The task is to find the isotropic strain at which SrTiO3 (cubic perovskite) has a minimum direct gap of 2.17 eV, to within 0.01 eV. Each run uses PBE in the unnamed code. Runs can only be done at -1.14, -0.72, 0, +0.9 and +3.08 %. Nothing in between is available.

We start at 0 % and obtain 2.20 eV. Too high so far, and one run alone gives no direction. At -0.72 %, the second run yields 2.23 eV.

A straight line through the last two runs reaches the target at about +0.72 %. The nearest available setting is +0.9 %, which gives 2.16 eV. This meets the tolerance, which ends the search after three runs.